### The mean nearest-neighbour distance of BaMnO3 (R3m) as a function of biaxial strain in the (0001) plane

At which biaxial strain in the (0001) plane does BaMnO3 (R3m) reach a mean nearest-neighbour distance of 2.1474 Å, within 0.0010 Å? We answer this with PET-OMat-S calculations in UPET. Only the settings 0, +1.5, +3 and +4.5 % are available for runs.

The first run, at 0 %, gives 2.1261 Å. It is known that stretching a crystal usually moves its atoms apart. As the current value is too low, the search moves to +3 % and obtains 2.1478 Å.

Since this falls within the tolerance, no further run is needed. An interpolation between runs gives about +2.94 % for exactly 2.1474 Å.